For Li2TaNbO6 (R-3), the question was at which biaxial strain in the (0001) plane its mean nearest-neighbour distance would equal 1.93 Å, within 0.01 Å. It was answered with MACE-MPA-0 calculations run in MACE. Only -4.5, -3, -1.5 and 0 % were available as settings for the runs.

The starting point was -3 %, where the value came out as 1.95 Å. The last value was too high. The next setting, -4.5 %, was taken from the side indicated by the fact that stretching a crystal usually moves its atoms apart, and the run gave 1.93 Å. That value was close enough to 1.93 Å, and the search stopped there, having taken two runs.